We have 10 crystals that contain tantalum and want one with an effective hole mass of 1.42 mₑ, allowing 0.04 mₑ. Calculations with PBE in GPAW are made for one candidate at a time. Before these calculations, the structures were relaxed with a different method, PBEsol. Below is the band gap of each candidate, taken from earlier calculations.

```
candidate    structure  band gap (eV)
NaLiTaNbO6          R3           3.16
KLiTa2O6           R32           2.59
TaSbO5            P2/m           0.89
LuSc5Ta2O14         C2           3.44
Ta3SbO10          Pmm2           1.36
TaSbO4            Cmmm           0.81
YTaO4            I-4m2           2.64
YTaO4             Cmmm           2.77
TaCu3As2I2          Cc           0.46
TaAlO4          I4_1md           2.68
```

We let earlier results for crystals that contain tantalum guide the choice. In those, a larger band gap mostly came with a larger effective hole mass.

The search opens with YTaO4 (I-4m2). Its effective hole mass is 2.88 mₑ.

Too high, then, and so the next candidate should have a smaller band gap. We take TaCu3As2I2 (0.46 eV) and find 0.57 mₑ.

A linear estimate from the last two results points to a band gap of about 1.26 eV. Of those left, Ta3SbO10 is nearest at 1.36 eV. It gives 2.11 mₑ.

Joining the last two results by a straight line, we expect the target at a band gap near 0.96 eV. The closest remaining candidate is TaSbO5 (0.89 eV), which gives 1.62 mₑ.

A straight line through the last two results puts the target at a band gap of about 0.70 eV. Among the crystals left, TaSbO4 comes nearest, with 0.81 eV, and it gives 1.25 mₑ.

The search stops here without finding the crystal. The rule we followed, together with what we have computed, points to a band gap between 0.81 eV and 0.89 eV, but no candidate left to try has a value there. Of the crystals examined, TaSbO4 came nearest, with 1.25 mₑ.